Search for BaSrZrHfO6 (R-3m): at what strain along [1-100] under uniaxial stress is the density equal to 6.873 g/cm³, within 0.006 g/cm³? Each run is a PBEsol calculation in VASP. Runs are available only at -2, -1, 0, +1 and +2 %.

The first run is at 0 %. It gives 6.888 g/cm³.

Current value: too high. It is known that stretching a crystal usually lowers its density. That points to +1 %, which gives 6.856 g/cm³.

No available setting hits 6.873 g/cm³. Between 0 % and +1 % the result crosses the target, but both ends fall outside the tolerance. Nearest: 0 %, 6.888 g/cm³. Straight-line estimate: about +0.5 %.